# GaInO3 (R-3): setting the minimum direct gap by strain along [0001] under uniaxial stress

The task is to find the strain along [0001] under uniaxial stress at which the minimum direct gap of GaInO3 (R-3) reaches 1.911 eV, within 0.007 eV. We answer this with PW91 calculations in VASP. The geometries come from an earlier relaxation with PBEsol. The available settings are -0.8, 0, +0.8 and +1.6 %. Nothing in between can be computed.

We start at -0.8 % and get 2.045 eV.
The first run, at the outermost setting, gave a value that is too high. With that, the search can only move in one direction. Next comes 0 %, with a result of 2.009 eV.
Fitting a straight line to the last two points gives about +2.18 %. The closest setting we can use is +1.6 %, with a result of 1.910 eV.
That falls within the tolerance, so the search is finished.